# Adjusting the biaxial strain in the (11-20) plane to set the density of AlIn2P3 (P3m1)

At which biaxial strain in the (11-20) plane does the density of AlIn2P3 (P3m1) reach 3.84 g/cm³, within 0.01 g/cm³? Calculations with GFN1-xTB in tblite answer this. Calculations are available only at the following settings: -1, 0, +1 and +2 %.

The search starts at 0 %, where the calculation gives 3.93 g/cm³.
The value so far is too high. Since stretching a crystal usually lowers its density, the next setting lies on the side that corrects this, and it is +1 %. It gives 3.89 g/cm³.
A straight line through the last two points meets the target at about +2.3 %. The nearest available setting, +2 %, yields 3.84 g/cm³.
The target of 3.84 g/cm³ is thus met within the tolerance, and the search ends.